### Biaxial strain in the (10-10) plane as a control parameter for the minimum direct gap of Mg2SiO4 (P-3m1)

The minimum direct gap of Mg2SiO4 (P-3m1) was calculated with VASP at the PBE level for several values of the biaxial strain in the (10-10) plane, until a value of 4.44 eV was reached within 0.03 eV. All calculations were performed on geometries previously relaxed with PBEsol. Only the settings -3, -1.5, 0, +1.5 and +3 % could be sampled in the calculations.

The first calculation, performed at 0 %, yielded 4.80 eV. As the result exceeded the target and one run does not indicate the direction, a second calculation was performed at -1.5 %, yielding 4.94 eV.

The target is reached at about +3.9 % according to a straight line through the last two results. At +3 %, the closest available setting, 4.45 eV was found. Agreement within the tolerance was thereby reached after three runs, and the search was ended.